## Finding a target refractive index within crystals that contain germanium

Goal: a refractive index of 2.205, with a tolerance of 0.030. Candidates: 12 crystals that contain germanium. Method: PBEsol in VASP, one crystal per run.

Below, the minimum direct gap of each candidate, taken from earlier calculations.

```
candidate          minimum direct gap (eV)
GeCS4 (I-4)                           2.07
TiGe2O6 (C222)                        4.17
GeSb2O6 (P-31m)                       1.85
HfSiGeSnO8 (Imm2)                     1.96
SrTi2GeO6 (P4mm)                      2.38
Zr3Ge3N8 (R-3m)                       1.48
Hf2TiGeO8 (P2)                        3.09
Si5GeC6 (P3m1)                        2.99
Mg2SiGeO6 (C2/m)                      3.63
Hf2TiGeO8 (P2/m)                      2.19
SiGe3O8 (Cmmm)                        2.23
Zr2SiGeO8 (Cmm2)                      2.52
```

In earlier results on crystals that contain germanium, minimum direct gaps and refractive indices mostly move in opposite directions: a larger minimum direct gap, a lower refractive index. That guides the choice.

Starting with Zr3Ge3N8 gives 3.063.

The last result is above the target, so the search moves to a larger minimum direct gap. Hf2TiGeO8 (P2), with 3.09 eV, gives 2.175.

This is the crystal that was looked for.